The question is which of 10 crystals of three elements has a transverse speed of sound of 4.3 km/s, within 0.1 km/s. The transverse speed of sound is calculated with r2SCAN in the unnamed code, one candidate at a time.

For each candidate, the volume per atom is available from earlier calculations:

```
candidate	structure	volume per atom (Å³)
Si4GeC5	P3m1	10.6
Pb2SeS	P4/mmm	28.1
SrGeO3	cubic perovskite	11.0
NaTaO3	cubic perovskite	12.3
VMoN2	P-6m2	9.3
In4Bi3As	P-43m	35.8
Lu4SeS3	Pm-3m	20.0
In2SbAs	Pmn2_1	31.8
Zn2CdO3	Cmc2_1	13.1
TaMoN2	P-6m2	10.4
```

Earlier results for crystals of three elements show that those with a larger volume per atom mostly have a lower transverse speed of sound, which helps guide the choice.

Starting with Lu4SeS3, the result is 2.2 km/s. Too low. Moving to a smaller volume per atom, the next candidate is VMoN2 at 9.3 Å³, giving 5.5 km/s. Drawing a straight line through the last two points, the target sits near a volume per atom of 13.2 Å³. The closest remaining candidate is Zn2CdO3 at 13.1 Å³, which gives 2.3 km/s. From a linear estimate, the target should be near a volume per atom of 10.7 Å³. Among the remaining crystals, Si4GeC5 (10.6 Å³) is closest and gives 7.1 km/s. Based on a straight line through the previous two results, a volume per atom of about 12.1 Å³ should do it. That makes NaTaO3 (12.3 Å³) the best choice left, and it gives 4.2 km/s. Close enough: this is the crystal that was wanted.